Crystals of two elements: screening for a given Fermi velocity

Goal: find which of 11 crystals of two elements comes to a Fermi velocity of 11.7 ×10⁵ m/s, within 0.3 ×10⁵ m/s. I ran PBE in GPAW, one candidate after another. For each candidate, the mean nearest-neighbour distance from earlier calculations is as follows.

```
candidate,structure,mean nearest-neighbour distance (Å)
FeO,rock salt,2.16
MgAl,R-3m,2.99
Cu3Pt,Fm-3m,2.57
Cu3Au,Cu3Au type,2.68
Ni2P,antifluorite,2.28
Ga2Au,antifluorite,2.69
Al2Cu,antifluorite,2.51
VH2,fluorite,1.83
YGe,Cmcm,2.84
Al3Au,Fm-3m,2.82
Li3Au,Fm-3m,2.74
```

I chose the next candidate using a trend from earlier results for crystals of two elements: where the mean nearest-neighbour distance is larger, the Fermi velocity is mostly higher as well. I started with Ni2P, which gives 4.4 ×10⁵ m/s. Since the result is below the target, I picked MgAl, with a larger mean nearest-neighbour distance of 2.99 Å. Its result is 11.8 ×10⁵ m/s. This crystal fits the target within the tolerance, and I stopped the search after two runs.